Which of the 11 crystals of space group R-3m that contain oxygen has a band gap of 3.26 eV, within 0.10 eV, is found by calculating candidates in turn with LDA in CP2K 2026.2. For each candidate, the formation energy is already available from previous calculations:

<table>
<tr><th>candidate</th><th>formation energy (eV/atom)</th></tr>
<tr><td>Mg3ZnO4</td><td>-2.526</td></tr>
<tr><td>MgZnO2</td><td>-2.196</td></tr>
<tr><td>KTlO2</td><td>-1.278</td></tr>
<tr><td>NaTlO2</td><td>-1.283</td></tr>
<tr><td>Zr5C2O3</td><td>-2.100</td></tr>
<tr><td>Ca3ZnO4</td><td>-2.806</td></tr>
<tr><td>CoNiO2</td><td>-1.116</td></tr>
<tr><td>V2CO</td><td>-1.385</td></tr>
<tr><td>Ti2CO</td><td>-2.041</td></tr>
<tr><td>CdNiO2</td><td>-0.873</td></tr>
<tr><td>RbTlO2</td><td>-1.214</td></tr>
</table>

Earlier results for crystals of space group R-3m that contain oxygen show that those with a higher formation energy mostly have a smaller band gap. This guides the choice of the next candidate.

The search begins with RbTlO2, which gives 0.91 eV.

Too low, so a lower formation energy is chosen: MgZnO2, at -2.196 eV/atom. Result: 2.60 eV.

From the last two results, a straight line places the target near a formation energy of -2.580 eV/atom. Nearest among those left: Mg3ZnO4 (-2.526 eV/atom). Result: 3.24 eV.

The tolerance is met, and the search ends with this crystal.